Using LAMMPS at the rigid-ion Morse level, we looked for a crystal among 12 crystals that contain oxygen whose mean nearest-neighbour distance is 1.81 Å, within 0.02 Å, one calculation at a time.

The table lists the known mean atomic mass of every candidate.

```
candidate	mean atomic mass (u)
BaSr2Ge3O9 (P4/mmm)	45
Ca5ZnO6 (Amm2)	30
BaSrZrSnO6 (Pmm2)	53
Ba2Zr7O16 (R-3)	47
Cr2NiO4 (spinel)	32
Mg3MnZn2O6 (P3m1)	30
Mg2GeO4 (I-42d)	26
SiO2 (Cmce)	20
Ba4SrSn5O15 (P4/mmm)	59
SrCa2Zr3O9 (P4/mmm)	39
Sr2ZrSnO6 (P4/mmm)	48
MgGeO3 (C2/c)	29
```

Among earlier results for crystals that contain oxygen, those with a higher mean atomic mass mostly have a larger mean nearest-neighbour distance, which guides the choice here.

We began with Cr2NiO4, which gives 1.98 Å. The result is above the target, so we moved to SiO2, whose mean atomic mass is lower at 20 u. It gives 1.61 Å. The last two results, taken on a straight line, point to a mean atomic mass near 26 u. Next is Mg2GeO4, closest at 26 u. It gives 1.80 Å. This meets the target of 1.81 Å, so it is the crystal in question.